We want to know at what biaxial strain in the (001) plane the band gap of GaInP2 (P-4m2) comes to 1.235 eV, give or take 0.010 eV. To find out, we run rSCAN in VASP. You can pick from -2, -1, 0, +1 and +2 %, and no other settings are possible for the runs.

The first run, at 0 %, gives 1.339 eV. We are above the target and do not yet know which way to go, so we also run at +1 %. That gives 1.291 eV. Drawing a straight line through the last two results, the target lies near +2.2 %. The nearest available setting, +2 %, gives 1.237 eV. This is within the tolerance of the target, so the search stops here.